Among 12 point defects in crystals that contain nitrogen, which one reaches a change in volume per atom of 5.370 %, within 0.300 %? We calculate the change in volume per atom with r2SCAN in VASP, candidate by candidate. The following table lists the distance to the site's neighbours of the candidates. All values come from earlier calculations.

| candidate | crystal structure | defect | mean distance to neighbours (Å) |
|---|---|---|---|
| NbWCN | Pmma | 12.5% Mo | 2.218 |
| Ti2NbVN4 | Pmmm | 12.5% H | 2.117 |
| Ga3PN2 | R3 | Sn-doped, cell of 24 atoms | 2.342 |
| TiCrN2 | P4/mmm | Fe-doped, cell of 32 atoms | 2.149 |
| HfTiN2 | P4/mmm | V-doped, cell of 32 atoms | 2.173 |
| TiMo3C2N2 | P-3m1 | 12.5% O | 2.198 |
| ScAlInN3 | P3m1 | Zn-doped, cell of 24 atoms | 2.213 |
| Ti2GaN | P6_3/mmc | 25% C | 2.094 |
| Zr4HfN5 | R-3m | 8.33% Sn | 2.268 |
| ZrV2CN2 | P3m1 | 12.5% S | 2.440 |
| YSc2N3 | P4/mmm | 8.33% Se | 2.434 |
| YSc4InN6 | Cm | Hf-doped, cell of 24 atoms | 2.235 |

We know something from earlier results. In point defects in crystals that contain nitrogen, the change in volume per atom is mostly larger when the distance to the site's neighbours is larger. The search uses this.

We start with Sn-doped Ga3PN2. The result is 3.050 %. The result is too low. ZrV2CN2 with 12.5% S has a larger distance to the site's neighbours, namely 2.440 Å. It comes out at 5.563 %. This is the crystal we wanted. No further candidates are needed.